# Worked example: choosing from crystals that contain barium by minimum direct gap

Which of 11 crystals that contain barium has a minimum direct gap of 3.99 eV, to within 0.10 eV? The minimum direct gap is calculated with r2SCAN in the unnamed code, one candidate at a time.

For each candidate the formation energy has been calculated before, and the values are listed in the table.

<table>
<tr><th>candidate</th><th>formation energy (eV/atom)</th></tr>
<tr><td>BaSe3 (P4/mbm)</td><td>−1.1437</td></tr>
<tr><td>BaTiS4 (C2/c)</td><td>−1.5539</td></tr>
<tr><td>BaZr2PbO6 (Fm-3m)</td><td>−3.1297</td></tr>
<tr><td>Ba2LaTaO6 (R-3)</td><td>−3.3761</td></tr>
<tr><td>BaP (P-6m2)</td><td>−1.1622</td></tr>
<tr><td>Ba2ZrHfO6 (Fm-3m)</td><td>−3.6272</td></tr>
<tr><td>BaYSe2F (P4/mmm)</td><td>−2.8751</td></tr>
<tr><td>Ba2NaReO6 (Fm-3m)</td><td>−2.5476</td></tr>
<tr><td>Ba2MgTeO6 (Fm-3m)</td><td>−2.5212</td></tr>
<tr><td>Ba3Hf2SnO9 (P4/mmm)</td><td>−3.2630</td></tr>
<tr><td>BaSb2O6 (P-31m)</td><td>−2.0748</td></tr>
</table>

We are guided by earlier results for crystals that contain barium: within this group, a higher formation energy mostly goes with a smaller minimum direct gap.

Starting with BaTiS4, the calculation gives 1.75 eV.

Since the value is too low, we choose Ba3Hf2SnO9, with a lower formation energy of −3.2630 eV/atom, and obtain 3.59 eV.

The result is below the target. The next candidate should have a lower formation energy, and Ba2ZrHfO6, at −3.6272 eV/atom, gives 3.94 eV.

That matches the target of 3.99 eV, so this crystal is the one sought.